**Screening crystals of space group I-4m2 by formation energy**

A formation energy of -0.5722 eV/atom, to within 0.0600 eV/atom, is wanted from among 14 crystals of space group I-4m2. The formation energy is worked out in VASP 6.6.1 with PBEsol, one crystal at a time.

The mean atomic mass of each candidate is already known and is listed below.

<table>
<tr><th>candidate</th><th>mean atomic mass (u)</th></tr>
<tr><td>AlCoCuIr</td><td>85.42</td></tr>
<tr><td>GaPbBiTe4</td><td>142.33</td></tr>
<tr><td>In2GeTe2S2</td><td>88.80</td></tr>
<tr><td>Ti2Al3N3O4</td><td>23.56</td></tr>
<tr><td>TiNiRuSi2</td><td>52.76</td></tr>
<tr><td>NbNiRuSi2</td><td>61.77</td></tr>
<tr><td>Ga3In2As5</td><td>81.34</td></tr>
<tr><td>Mg2Cu3O5</td><td>31.92</td></tr>
<tr><td>LaNbS4</td><td>60.01</td></tr>
<tr><td>Ta3NbSi4C8</td><td>52.76</td></tr>
<tr><td>Ge5Pb</td><td>95.06</td></tr>
<tr><td>Al2Ga5InN8</td><td>39.34</td></tr>
<tr><td>MgGaCu2</td><td>55.28</td></tr>
<tr><td>AlCuAu2</td><td>121.12</td></tr>
</table>

Earlier results suggest a rule for crystals of space group I-4m2. Those with a higher mean atomic mass mostly show a higher formation energy, and the next candidate is picked accordingly.

For AlCoCuIr, the first candidate, the formation energy is -0.1984 eV/atom. Too high. The next candidate should have a lower mean atomic mass, so NbNiRuSi2 (61.77 u) is tried. It gives -0.5445 eV/atom. That result meets the target of -0.5722 eV/atom, and the search stops after two runs.